At which pressure does the shortest interatomic distance of Mo3Ge (Pm-3n) come to 2.439 Å? We accept results within 0.001 Å. The calculations use PBEsol in the unnamed plane-wave code. Only the following settings are possible for the runs: 0, 0.3, 0.7, 1.5, 3, 5 and 7.5 GPa.

The first result, at 0.3 GPa, is 2.453 Å. The result was too high, so the setting had to change. From physics, pressure usually brings the atoms closer together. This points to 0.7 GPa, which gave 2.452 Å. We draw a straight line through the last two results. It meets the target at about 5.90 GPa. So we run at 5 GPa, the closest available setting, and get 2.439 Å. This is within the tolerance, and the search is finished.

The table below lists all runs in the order they were made.

| pressure (GPa) | shortest distance (Å) |
|---|---|
| 0.3 | 2.453 |
| 0.7 | 2.452 |
| 5 | 2.439 |